Among 11 crystals of two elements, one is sought whose density equals 6.30 g/cm³ within 0.30 g/cm³. Each candidate is calculated in turn with rev-vdW-DF2 in CP2K.

Before the search, the mean atomic mass of all candidates is known. The values are given below.

```
candidate         mean atomic mass (u)
KH (rock salt)                    20.1
TiTa (WC type)                   114.4
VS2 (CdI2 type)                   38.4
BaSe3 (P-42_1m)                   93.6
ScAl (CsCl type)                  36.0
InS (P6_3/mmc)                    73.4
Cu2O (Pn-3m)                      47.7
SrO (rock salt)                   51.8
TiAg (P4/nmm)                     77.9
WP (wurtzite)                    107.4
ScAg (CsCl type)                  76.4
```

For crystals of two elements, earlier results show a general trend: where the mean atomic mass is higher, the density is mostly higher. This trend guides the choice. The first calculation is made for KH and yields 1.49 g/cm³. Since the result is below the target, a crystal with a higher mean atomic mass is chosen next. This is ScAg, whose mean atomic mass is 76.4 u, and its result is 6.38 g/cm³. Since this result is within the tolerance of the target value, the search among the candidates is complete.